This section follows a search for the biaxial strain in the (001) plane that gives Sn (I4_1/amd) a volume per atom of 29.28 Å³, within 0.10 Å³, the volume per atom being calculated with PBE in GPAW. Only the settings -3, -1.5, 0, +1.5 and +3 % are open to calculation, which means that the value in question has to be located within this fixed set.

At 0 %, the starting point, the result is 28.16 Å³. It is known that stretching a crystal usually gives it more volume. With the current value too low, this fixes the side on which the search must continue, and the run with +1.5 % returned 28.70 Å³.

On a linear estimate based on the last two runs the target lies at roughly +3.1 %. Of the settings available, +3 % comes closest, and there the result is 29.32 Å³. The result falls within the tolerance of the target, and the search is complete after three runs.

All of these calculations are gathered in the table that follows, in the order in which they were performed.

| strain (%) | volume per atom (Å³) |
|---|---|
| 0 | 28.16 |
| 1.5 | 28.70 |
| 3 | 29.32 |